Searching among crystals that contain indium for a wanted effective electron mass

The question here was which of the 17 crystals that contain indium reaches an effective electron mass of 0.116 mₑ to within 0.020 mₑ. I used PBE in VASP and calculated the candidates one after the other.

Earlier calculations give the band gap for every candidate. I list them below.

```
candidate     structure  band gap (eV)
Mg2AlIn3S8         R-3m           1.66
Al2InAs3           P3m1           0.64
LuScIn2O6         P-3m1           1.93
CsInPb2F6            R3           3.60
Al3In3As5P         P3m1           0.49
SrIn2S4            Cccm           2.17
Lu2ScInN4           R3m           0.94
GaInP2           Pca2_1           0.98
Sc3AlInN5          Cmcm           0.51
Al2GaInAs2P2       P3m1           0.74
In2AsPO8             C2           2.28
Al3InSb4           Pmm2           0.72
YScIn2N4             P1           0.75
ScInCu2O4         P-31m           1.18
ScIn3O6           P-3m1           1.10
AlGa4In3O12       P-3m1           1.61
GaIn5P6            P31m           0.59
```

Since earlier results for crystals that contain indium show that a larger band gap mostly means a larger effective electron mass, I used the band gap to decide where to look next.

My first calculation was for Al3InSb4, with a result of 0.052 mₑ. Because the result was too low, I looked for a larger band gap and chose Lu2ScInN4 at 0.94 eV. I got 0.381 mₑ. The straight line through the two most recent results meets the target at a band gap of about 0.76 eV. The nearest candidate still left was YScIn2N4 (0.75 eV), which gave 0.124 mₑ. I took this crystal as the answer, having made three runs.